# Screening crystals that contain sulfur for a given formation energy

This brief looks among 10 crystals that contain sulfur for one with a formation energy of -3.2671 eV/atom, with a tolerance of 0.0500 eV/atom. Runs use PBEsol in SIESTA, one candidate at a time. Known values of the mean atomic mass for the candidates:

\begin{tabular}{lr}
\hline
candidate & mean atomic mass (u) \\
\hline
In6SiS (P-6m2) & 93.63 \\
KS (NiAs type) & 35.58 \\
CdS (zinc blende) & 72.23 \\
Rb2TaAgS4 (Fddd) & 73.50 \\
Zr4SO7 (Pmm2) & 42.41 \\
ZnS (wurtzite) & 48.72 \\
ZnPbTeS (R3m) & 108.06 \\
SrFe2S2O (Pmmn) & 46.57 \\
Sb2S5 (C2/m) & 57.69 \\
SnPb4Te2S3 (C2/m) & 129.89 \\
\hline
\end{tabular}

I rely on a trend from earlier results for crystals that contain sulfur: those whose mean atomic mass is higher mostly have a formation energy that is higher.

The search begins with Sb2S5, with a formation energy of -0.0594 eV/atom.

The result is above the target. Next is Zr4SO7, whose mean atomic mass is lower at 42.41 u. It gives -3.2655 eV/atom.

The result is close enough to -3.2671 eV/atom. I take this crystal as the answer.